Which biaxial strain in the (100) plane brings MgMnZnN3 (Cc) to the set volume per atom

Goal: find the biaxial strain in the (100) plane at which the volume per atom of MgMnZnN3 (Cc) reaches 11.452 Å³, within 0.030 Å³. Calculations with PBE in Quantum ESPRESSO 7.5 answer this. We can run at -2.4, -1.2, 0, +1.2 and +2.4 %, nothing in between.

At 0 % the result is 11.775 Å³.
Next run: -2.4 %, chosen because the value is too high and stretching a crystal usually gives it more volume. It gives 11.465 Å³.
This is within the tolerance, so the search ends.